**Selecting from crystals that contain selenium by minimum direct gap**

Which of 13 crystals that contain selenium has a minimum direct gap of 1.23 eV, within 0.04 eV? We compute the minimum direct gap one candidate at a time with revTPSS in VASP. The geometries come from an earlier r2SCAN relaxation.

The known mean atomic mass of each candidate:

| candidate | mean atomic mass (u) |
|---|---|
| Cd3Se2S (Cmc2_1) | 88 |
| Cd2TeSe (I-42d) | 108 |
| Mg3SnPb2Se6 (C2/m) | 90 |
| SrMgSe2 (P4/mmm) | 67 |
| ZnPb2Te2Se (P3m1) | 136 |
| ZrPtSn2Se8 (C2/m) | 96 |
| Mg5Zn3Se4S4 (Cm) | 48 |
| Zn5TeSe4 (I-4m2) | 77 |
| Pb5Te4Se (I4/mmm) | 163 |
| Mg4As2Se (P-6m2) | 47 |
| Ge2Sb2Se5 (Cm) | 87 |
| Zn3CdSe3S (R3m) | 72 |
| Mg4Hg2Te4SeS (C2) | 93 |

For crystals that contain selenium, earlier results mostly pair a higher mean atomic mass with a smaller minimum direct gap, and this guides the search.

We start with Zn3CdSe3S, which gives 1.33 eV. Above the target, hence Zn5TeSe4 next, whose mean atomic mass of 77 u is higher. Result: 1.23 eV. This lies close enough to the target of 1.23 eV, which makes this crystal the answer.